### Which of the crystals of space group Pm that contain nitrogen has the required band gap

Which of 11 crystals of space group Pm that contain nitrogen has a band gap of 0.740 eV, within 0.100 eV? To answer this, we calculate the band gap of one candidate after another with LDA in SIESTA 5.4.2. The structures on which these results rest had been relaxed with PBE beforehand. The mean atomic mass of each candidate is already known and is listed below.

```
candidate  mean atomic mass (u)
Si3Ge3N8                  29.59
ScAl2GaN4                 28.08
Hf2Ti2CN                  79.79
TaNbV2N4                  53.97
Ta3B3N8                   49.10
V3In3N8                   43.52
ZrSi2N4                   29.06
B3As3N8                   26.38
Al3InP2N2                 35.72
Nb4CN3                    53.21
Ta2WCN2                   97.63
```

Earlier results for crystals of space group Pm that contain nitrogen show that those with a higher mean atomic mass mostly have a smaller band gap. This guides the choice of the next candidate.

For Hf2Ti2CN, the first candidate, the band gap is found to be 0.000 eV. This is too low, so a crystal with a lower mean atomic mass is taken next: TaNbV2N4, with a mean atomic mass of 53.97 u. It gives 0.000 eV. The result falls short of the target. We therefore turn to V3In3N8, whose mean atomic mass is lower at 43.52 u, and obtain 1.236 eV. A straight line through the last two results puts the target at a mean atomic mass of about 47.71 u. Of the remaining candidates, Ta3B3N8 comes nearest (49.10 u), and it gives 0.761 eV. The result matches the target of 0.740 eV within the tolerance, so this is the crystal we were looking for.